## A target formation energy and where to find it among crystals that contain silver

We want a crystal with a formation energy of 0.1047 eV/atom, give or take 0.0200 eV/atom, from a set of 12 crystals that contain silver. Each candidate gets its own rMS-RPBEl calculation in VASP.

Here is the volume per atom of each candidate, from earlier calculations.

| candidate | structure | volume per atom (Å³) |
|---|---|---|
| Ag3Pt | Cu3Au type | 16.5 |
| Al4Ni3Ag | P4/mmm | 12.9 |
| AlAgSe2 | I-42d | 25.1 |
| CuAg3 | Cu3Au type | 15.9 |
| SrCuAgGe2 | I-4m2 | 20.3 |
| In3AgAs2Se2 | P-4m2 | 29.0 |
| AgBS2 | I-42d | 16.3 |
| TiAlAg2 | P4/mmm | 16.7 |
| Al3AgAs2Se2 | P-4m2 | 24.4 |
| Cu2Ag | cubic Laves | 13.6 |
| In4NiAg | P4/mmm | 21.7 |
| CuAg2 | I4/mcm | 15.8 |

In earlier results for crystals that contain silver, the formation energy was mostly lower where the volume per atom was larger. This helps decide which candidate to try. The first candidate is CuAg3. Its formation energy comes out at 0.0705 eV/atom. The result is too low. We move to CuAg2, whose volume per atom is smaller at 15.8 Å³, and get 0.1143 eV/atom. This is the crystal we were looking for, so the search stops here.